The pressure is sought at which the lattice parameter c of MgZnSnO4 (Imma) comes to 8.6846 Å (tolerance 0.0060 Å). Method: PET-OMAD-S in UPET. The calculations can be run at 0, 1.5, 3 and 6 GPa and at no other setting.

The first run, at 3 GPa, gives 8.6204 Å.

The current value is too low. As pressure usually shortens the lattice parameters, 0 GPa is the setting to try next. It gives 8.6875 Å. The result is close enough to 8.6846 Å, so the search is complete after two runs.